Setting the volume per atom of Ge3SnO8 (P2) by varying the share of Ge replaced by Si

At which share of Ge replaced by Si does the volume per atom of Ge3SnO8 (P2) come to 9.07 Å³, within 0.06 Å³? This question is answered here with PBEsol calculations in Quantum ESPRESSO. Only the settings 0, 33.3, 66.7 and 100 % were available for the runs.

The first run, at 0 %, gives 9.90 Å³. Run one used an end setting and came out too high. That leaves settings on one side only. Next is 66.7 %, which gives 9.10 Å³. This meets the target: at 66.7 % the result is 9.10 Å³, after two runs in total.